Selecting from crystals that contain silver a crystal of given mean nearest-neighbour distance

Among 13 crystals that contain silver, we look for one whose mean nearest-neighbour distance comes to 2.87 Å within 0.04 Å, calculating the mean nearest-neighbour distance with r2SCAN in the unnamed code for one candidate after another.

For guidance we have the mean atomic mass of each candidate, which is known in advance and given in the following table.

| candidate | mean atomic mass (u) |
|---|---|
| InAgPdRe (F-43m) | 128.83 |
| AgSbS2 (R3m) | 73.44 |
| YAg2B2C (I4/mmm) | 56.38 |
| InAg7 (Fm-3m) | 108.74 |
| AgBiAsI (R3m) | 129.67 |
| Al2TlAgF8 (I4/mmm) | 43.18 |
| AgW3 (Cu3Au type) | 164.85 |
| AgPt (R-3m) | 151.48 |
| LiAg2Sn (Heusler) | 85.35 |
| AlCu2Ag (P-3m1) | 65.49 |
| YMgAg (P-62m) | 73.69 |
| BaTiAg2S4 (I222) | 66.15 |
| Li2Ag2SO (Immm) | 46.28 |

For crystals that contain silver, earlier results suggest a simple guide: a higher mean atomic mass usually comes with a larger mean nearest-neighbour distance. The choice of candidates follows this rule. We begin with InAgPdRe, for which the calculation gives 2.81 Å. As the last result is too low, we move to AgBiAsI, whose mean atomic mass is higher at 129.67 u, and obtain 2.90 Å. This is the crystal that was sought, and the search ends here.